Finding the biaxial strain in the (10-10) plane that gives Ba2TaBiO6 (R-3) the wanted density

So here's the problem: for Ba2TaBiO6 (R-3), what biaxial strain in the (10-10) plane gives a density of 7.924 g/cm³, to within 0.030 g/cm³? We'll work it out with PBEsol calculations in VASP. Runs exist for -3, -1.5, 0, +1.5 and +3 %. Those are the only settings we can pick from.

The first run, at 0 %, gives 8.058 g/cm³. The value so far is too high. We know that stretching a crystal usually lowers its density, so the next setting should lie on the side that corrects this. That points to +1.5 %, which gives 7.992 g/cm³. A straight line through the last two results hits the target at roughly +3.0 %. The nearest setting to that is +3 %, which gives 7.865 g/cm³. The search stops with no setting found. The two neighbours +1.5 % and +3 % bracket the target, 7.924 g/cm³, but both results are outside the tolerance. We report +3 % as the closest, at 7.865 g/cm³, and note that a straight line between the two results reaches the target at about +2.3 %.

For reference, here is every run in the order it was made.

| strain (%) | density (g/cm³) |
|---|---|
| 0 | 8.058 |
| 1.5 | 7.992 |
| 3 | 7.865 |